Adjustment of pressure to reach a set lattice parameter a for GaAlN2 (P-4m2)

For GaAlN2 (P-4m2), the pressure giving a lattice parameter a of 3.0807 Å, to within 0.0030 Å, was sought through a series of calculations with LDA in Quantum ESPRESSO 7.5. At no setting other than 0, 4, 8, 12 and 16 GPa was a run possible.

A first calculation at 0 GPa yielded 3.1183 Å.

The result up to this point was too high. Because pressure usually shortens the lattice parameters, the setting was changed to 4 GPa. This gave 3.0995 Å.

A straight line through the last two runs reached the target at about 8.0 GPa. The nearest available setting, 8 GPa, gave 3.0822 Å.

The target was reached at 8 GPa, where the result was 3.0822 Å. In total, three runs were made.